Finding a crystal with a specified density among crystals of space group P3_121

Among 10 crystals of space group P3_121, we seek one with a density of 2.3 g/cm³ within 0.2 g/cm³. The calculations use PBE as implemented in VASP, one candidate at a time. Each candidate is listed with its known mean atomic mass.

```json
[
  {"candidate": "Si2Br", "mean atomic mass (u)": 45.36},
  {"candidate": "CdTe", "mean atomic mass (u)": 120.00},
  {"candidate": "Sb", "mean atomic mass (u)": 121.76},
  {"candidate": "In2P", "mean atomic mass (u)": 86.87},
  {"candidate": "Be2Ge", "mean atomic mass (u)": 30.22},
  {"candidate": "Sr", "mean atomic mass (u)": 87.62},
  {"candidate": "Ta", "mean atomic mass (u)": 180.95},
  {"candidate": "CsC2", "mean atomic mass (u)": 52.31},
  {"candidate": "Cd", "mean atomic mass (u)": 112.41},
  {"candidate": "LiF", "mean atomic mass (u)": 12.97}
]
```

Among crystals of space group P3_121, those with a higher mean atomic mass mostly have a higher density, according to earlier results. The search uses this trend.

Sb is calculated first. The result is 6.7 g/cm³.

The value lies above the target, so we move to a lower mean atomic mass. CsC2 has 52.31 u and gives 2.6 g/cm³.

A linear estimate from the last two results suggests a mean atomic mass near 47.23 u. The closest remaining candidate is Si2Br, with 45.36 u. Its result is 2.4 g/cm³.

This crystal is therefore the one sought, and the search ends.